Search over pressure for a prescribed maximum zone-centre phonon frequency without LO shift in Cu2O (Pn-3m)

Target: a maximum zone-centre phonon frequency without LO shift of 732.9 cm⁻¹ (tolerance 7.0 cm⁻¹) for Cu2O (Pn-3m), adjusted through the pressure. Method: PBEsol, Quantum ESPRESSO. Within this data set, the setting takes the values 0, 5, 10, 15 and 20 GPa only.

The initial calculation at 15 GPa yields 767.9 cm⁻¹. The result lies above the target. A second run at 10 GPa, needed to establish the direction, gives 734.3 cm⁻¹. With this result inside the tolerance, the search is complete. It required two runs.